At which strain along [001] under uniaxial stress does the mean nearest-neighbour distance of Zn2Cd3Se2S3 (Cm) reach 2.451 Å, within 0.001 Å? Calculations with PET-MAD-S 1.6 in UPET are used to answer this. Calculations are available at 0, +0.75, +1.5 and +2.25 % and at no other settings.

Starting at 0 % gives a value of 2.444 Å. With the current result too low, the next step follows from the fact that stretching a crystal usually moves its atoms apart. That step is +1.5 %, and its value is 2.451 Å. This lies within the tolerance of the target, and the search ends after two runs.